Problem: at which share of Sb replaced by Bi does the density of LaSb (rock salt) reach 6.465 g/cm³, within 0.090 g/cm³? Calculations with PBEsol in VASP 6.6.1 answer this. Runs can be carried out at 0, 25, 50, 75 and 100 % and at no other setting.

The first run, at 50 %, gives 7.355 g/cm³. This is too high. One run does not show which way to go, so a second run is made at 0 %. It gives 6.453 g/cm³.

The result lies within the tolerance, and the search stops here, after two runs. By interpolation between the runs, 6.465 g/cm³ lies at about 0.7 %.